A search was made for the biaxial strain in the (001) plane at which the band gap of CuSbSe2 (Pnma) equals 0.64 eV to within 0.01 eV, using r2SCAN as implemented in GPAW 26.7.0. Calculations are available only at -1.5, 0, +1.5 and +3 %, so the search is confined to these settings.

The first calculation, at −1.5 %, gives 0.76 eV. With the first run placed at one end of the range of settings and its result too high, the remaining candidates all lay on one side, and the following run, at 0 %, gave 0.73 eV. The last step went in the right direction but not far enough, so the next calculation is made further on, at +1.5 %. It gives 0.64 eV. This is close enough to the target of 0.64 eV, and the search ended after three runs.